Finding the biaxial strain in the (001) plane that gives Ta4Se5S3 (Pm) a wanted density

Here we search for the biaxial strain in the (001) plane that gives Ta4Se5S3 (Pm) a density of 8.23 g/cm³, within 0.01 g/cm³, using PBE+D3(BJ) in GPAW. Keep in mind that runs can be done at -1, -0.5, 0, +0.5 and +1 % and nowhere in between.

Start with +1 %: the result is 8.02 g/cm³. The value is too low. Since stretching a crystal usually lowers its density, the next setting to try is +0.5 %, which gives 8.09 g/cm³. Draw a straight line through the last two results: it hits the target near −0.50 %. The nearest setting we can use is −0.5 %, and it gives 8.23 g/cm³. That is close enough to 8.23 g/cm³, so we stop.

The following table summarises each run in the order of calculation.

| strain (%) | density (g/cm³) |
|---|---|
| 1 | 8.02 |
| 0.5 | 8.09 |
| −0.5 | 8.23 |